Searching crystals of space group P4/mmm for a chosen heat capacity at 300 K

The goal was to find, among 12 crystals of space group P4/mmm, a crystal with a heat capacity at 300 K of 24.54 J/(K·mol of atoms), give or take 0.30 J/(K·mol of atoms). Candidates were calculated one by one with PBEsol in Quantum ESPRESSO. The volume per atom of the candidates had been calculated before, and the values appear in the table below.

| candidate | volume per atom (Å³) |
|---|---|
| NbAlRu2 | 14.357 |
| SrCaF4 | 14.572 |
| YScS2 | 18.848 |
| TaNbC2 | 10.964 |
| SrCa | 46.038 |
| ZrTiN2 | 10.687 |
| HfTaC2 | 11.517 |
| SrAg | 28.316 |
| ZrInN2 | 12.434 |
| IrRu | 13.670 |
| CaPbF4 | 15.127 |
| ScAlIn2 | 20.203 |

This rule held for crystals of space group P4/mmm in earlier results: those with a larger volume per atom mostly had a higher heat capacity at 300 K. It shaped the order of the search.

The search began with NbAlRu2, which gave 23.16 J/(K·mol of atoms).

That was too low, so the next candidate had a larger volume per atom: ScAlIn2, with 20.203 Å³. It gave 24.74 J/(K·mol of atoms).

The search stopped at ScAlIn2, whose value of 24.74 J/(K·mol of atoms) met the target. It had taken two runs.